### Dependence of the pressure of HfC (rock salt) on biaxial strain in the plane normal to [001], with a search for a set value

This section determines the biaxial strain in the plane normal to [001] at which the pressure of HfC (rock salt) reaches -5.4 GPa, within 0.6 GPa. The answer is obtained from PBE calculations in the unnamed code. The available runs are restricted to the settings -2.5, -1.5, -0.5, +0.5, +1, +1.5, +2, +2.5 and +3 %.

The initial run is made at -0.5 % and gives 1.9 GPa. It is known that stretching a crystal lowers the pressure in it. With the present value too high, the appropriate next setting is +1.5 %, and it gives -5.1 GPa. With this result the target of -5.4 GPa is met within the tolerance, and the search ends.